For 8 crystals that contain indium, an estimated Vickers hardness of 5.11 GPa is sought, within 0.30 GPa. One candidate at a time is calculated, using PET-OMAD-S in UPET 0.3.1. Values of bulk modulus from earlier calculations are available for all candidates. They are shown here.

| candidate | bulk modulus (GPa) |
|---|---|
| GaInN2 (I-42d) | 152.6 |
| Al2In3Sb3P2 (Imm2) | 54.0 |
| AlGaInP3 (P3m1) | 74.0 |
| AlIn2BSb4 (Cm) | 51.5 |
| Al2InAs3 (P3m1) | 62.0 |
| AlGa2In3N6 (Cm) | 155.2 |
| In3As2P (P3m1) | 55.9 |
| InB3P4 (P-4m2) | 125.8 |

It has been found for crystals that contain indium that, where the bulk modulus is higher, the estimated Vickers hardness is mostly higher as well. This guides the search.

For AlGa2In3N6, taken first, an estimated Vickers hardness of 11.41 GPa is found. The result is too high. A lower bulk modulus is therefore sought. AlGaInP3 is chosen (74.0 GPa), and it gives 5.51 GPa. A linear estimate points to a bulk modulus of about 68.5 GPa. Among the remaining crystals, Al2InAs3 is closest (62.0 GPa). For it, 4.62 GPa is found. The search ends without a match. From the results so far and the search rule, the wanted crystal should have a bulk modulus between 62.0 GPa and 74.0 GPa. No untried candidate falls in this range. The closest result was obtained for AlGaInP3, at 5.51 GPa.